Which pressure gives Ta3NbRu4 (Pmmm) the right lattice parameter c

Here we're looking for the pressure that gives Ta3NbRu4 (Pmmm) a lattice parameter c of 6.965 Å, within 0.003 Å. The calculations are done with MACE-MPA-0 in MACE. We can only run it at 0, 1.5, 3 and 6 GPa, so those are the settings to pick from.

Our first run is at 0 GPa, and it comes out at 6.994 Å.

We know that pressure usually shortens the lattice parameters. With the current value too high, the sensible next step is 3 GPa, and that gives 6.965 Å. We can stop here. At 3 GPa the value is 6.965 Å, which meets the target of 6.965 Å, after two runs.